The question is at which thickness of a film with (100) faces the electron affinity of AlGa2N3 (Imm2) comes to 3.56 eV to within 0.02 eV. It is answered by calculations with r2SCAN in VASP. The available settings are limited to 4.7, 6.3, 7.9 and 9.5 Å, and each run uses one of these.

The first run is made at 6.3 Å and gives 3.64 eV. With the result above the target and only one point available, a probe at 9.5 Å follows and yields 3.55 eV. That lies within the tolerance, and no further runs are needed.